Calculations with VASP 6.6.1 at the PBE level are used to find the strain along [110] under uniaxial stress at which GaIn3P4 (P-43m) has a minimum direct gap of 0.573 eV ± 0.004 eV. Calculations are available only at -3, -2, -1 and 0 %.

At 0 %, the first calculation yields 0.619 eV. The search started at an end of the setting range. That run gave a value above the target, so the remaining candidates all lie on one side of it. -2 % is next and gives 0.572 eV. This value meets the target within the tolerance, and the search is finished after two runs.